Which of the crystals of space group I4/m that contain oxygen has the wanted effective electron mass?

Which of 11 crystals of space group I4/m that contain oxygen has an effective electron mass of 1.40 mₑ, within 0.02 mₑ? The effective electron mass is calculated with PBE in VASP 6.6.1, one candidate at a time.

Known from earlier calculations, the band gap of each candidate is given in the following table.

| candidate | band gap (eV) |
|---|---|
| Sr2TaGaO6 | 4.066 |
| Ca2TiSnO6 | 2.919 |
| MgZn2WO6 | 1.571 |
| ZrHfPb2O6 | 2.214 |
| SnPbO3 | 1.427 |
| Zr4HfO10 | 3.364 |
| HfTiCd2O6 | 1.435 |
| Mg2ZrTiO6 | 2.518 |
| HfSnPb2O6 | 2.403 |
| Ca2NbBiO6 | 2.104 |
| Sr2YSbO6 | 3.672 |

Earlier results for crystals of space group I4/m that contain oxygen show that those with a larger band gap mostly have a larger effective electron mass, and this guides the choice.

First, Mg2ZrTiO6 is calculated, giving 0.35 mₑ. That is too low, so the next candidate should have a larger band gap: Sr2TaGaO6, with 4.066 eV. It gives 1.39 mₑ. This crystal matches the target of 1.40 mₑ within the tolerance, so it is the one we were looking for.